Among 13 crystals of space group C2, one is sought whose minimum direct gap equals 3.50 eV, to within 0.10 eV. Candidates are calculated one after another with PBE, using VASP. The table below lists the formation energy of every candidate, taken from earlier calculations.

```
candidate     formation energy (eV/atom)
Mg2Se3C2O3                         -0.96
CdSi2PbO7                          -1.94
SiGe3Sn2N8                         -0.02
KLiTaNbO6                          -2.59
YInSi2O7                           -2.75
Au2AsPO8                           -1.03
Ag6TeSCl2                          -0.20
Zn2GeP2I2                          -0.15
ZnAl2P2I2                          -0.36
Mg2Cd2P2BrCl                       -0.73
LaYNb2O8                           -3.20
Zn2GeP2Br2                         -0.25
Zn2GeP2Cl2                         -0.31
```

Among crystals of space group C2, previous calculations indicate that a higher formation energy generally accompanies a smaller minimum direct gap. The search is directed accordingly.

Starting with Mg2Se3C2O3, the calculated minimum direct gap amounts to 2.26 eV. As the result is too low, CdSi2PbO7 is chosen next, its formation energy of -1.94 eV/atom being lower. It produces 1.31 eV. The result for CdSi2PbO7 moved away from the target, contrary to the rule of thumb, which shows that the formation energy does not determine the outcome alone. The search continues nonetheless. As the result is too low, LaYNb2O8 is chosen next, its formation energy of -3.20 eV/atom being lower. It produces 3.82 eV. A linear estimate from the last two results puts the target near a formation energy of -3.04 eV/atom. Of the candidates still available, YInSi2O7, at -2.75 eV/atom, is closest, and its calculation yields 3.48 eV. This crystal thus satisfies the condition of the search, which ends here.